We set out to find which of 9 crystals that contain tantalum has a minimum direct gap of 2.0 eV, within 0.1 eV, calculating the minimum direct gap with PBEsol in GPAW for one candidate at a time. For each of the candidates, the mean nearest-neighbour distance is available from previous calculations, as shown below.

\begin{tabular}{lr}
\hline
candidate & mean nearest-neighbour distance (Å) \\
\hline
KNaTa2O6 (P4/mmm) & 2.144 \\
Na2TaNbO6 (P4/mmm) & 2.130 \\
LuTaO4 (C2/c) & 1.959 \\
K4TaAlCl12 (R-3m) & 2.511 \\
ScTaO4 (P2\_1) & 2.014 \\
Ta2O5 (C2/c) & 1.899 \\
Mg4Ta2Se9 (P-3c1) & 2.563 \\
K2TaNbO6 (P4/mmm) & 2.156 \\
NaLiTa2O6 (P4/mmm) & 2.132 \\
\hline
\end{tabular}

For crystals that contain tantalum, previous results indicate that the minimum direct gap tends to be smaller where the mean nearest-neighbour distance is larger, and the choice of the next candidate followed this trend. Our starting point was NaLiTa2O6, for which the calculation gave 2.4 eV. With the value above the target, we moved to K2TaNbO6, whose mean nearest-neighbour distance of 2.156 Å is larger, and found 1.9 eV. With this result the sought crystal had been found, and no further candidates were examined.